Point defects in crystals that contain gold: selection by change in volume per atom

Task: find which of 10 point defects in crystals that contain gold has a change in volume per atom of −2.086 %, within 0.100 %. The change in volume per atom is calculated for one candidate at a time with HISS in the unnamed code. The distance to the site's neighbours of each candidate is known from earlier calculations and is listed below.

| candidate | crystal structure | defect | mean distance to neighbours (Å) |
|---|---|---|---|
| Ti3Au | Pm-3n | Hf-doped, cell of 32 atoms | 2.986 |
| Au2PdSn3 | R-3c | 16.7% Ga | 2.689 |
| Ta3Au | Pm-3n | W-doped, cell of 32 atoms | 2.999 |
| Zn5Au | P-62m | 3.33% Al | 2.762 |
| Au5Sn | R32 | Pb-doped, cell of 24 atoms | 3.063 |
| Cu3Au | Cu3Au type | Pt-doped, cell of 32 atoms | 2.634 |
| K2AuBr4 | P4/mmm | Rb-doped, cell of 28 atoms | 3.507 |
| CaAl8Au4Si | P4mm | Pt-doped, cell of 28 atoms | 2.496 |
| AuSn | NiAs type | Ru-doped, cell of 32 atoms | 2.719 |
| AgAu3 | I4/mmm | In-doped, cell of 32 atoms | 2.934 |

The choice of candidates follows a trend seen earlier for point defects in crystals that contain gold. Where the distance to the site's neighbours is larger, the change in volume per atom is mostly larger as well.

The search begins with Au2PdSn3 with 16.7% Ga, for which the result is −2.771 %.

Below target. The next candidate, Ru-doped AuSn, has a larger distance to the site's neighbours of 2.719 Å and returns −2.146 %.

The value agrees with −2.086 % within tolerance, which identifies this crystal as the one being searched for.